Using GPAW 26.7.0 and r2SCAN, the density of states near the Fermi level of 10 crystals that contain zirconium is calculated candidate by candidate until one reaches 0.43 states/eV per atom within 0.02 states/eV per atom. Structural relaxation was not part of these runs: it had been done before with PBE. The mean atomic mass of each candidate is already known and listed below.

\begin{tabular}{lrr}
\hline
candidate & structure & mean atomic mass (u) \\
\hline
Zr2GeSn & P3m1 & 93 \\
ZrTiC2 & P-6m2 & 41 \\
ZrTaC2 & R-3m & 74 \\
ZrHf2MoN4 & P4mm & 75 \\
CaZrGa2Pb2 & Amm2 & 114 \\
ZrNiSi2 & P4/mmm & 52 \\
ZrWGe2 & Immm & 105 \\
ZrZn2 & cubic Laves & 74 \\
Cs2BaZrS4 & P-3m1 & 78 \\
ZrTaC2 & Pmmm & 74 \\
\hline
\end{tabular}

To guide the choice, we use a trend from earlier results for crystals that contain zirconium: those with a higher mean atomic mass mostly have a higher density of states near the Fermi level.

The first candidate is CaZrGa2Pb2, whose density of states near the Fermi level comes out as 0.49 states/eV per atom. To bring the result down, the search picks a crystal with a lower mean atomic mass: ZrWGe2 (105 u). It gives 0.48 states/eV per atom. By a straight line through the two latest results, the target lies near a mean atomic mass of 60 u. Trying ZrNiSi2 (52 u) gives 0.44 states/eV per atom. Since this crystal meets the target, the search is complete after three runs.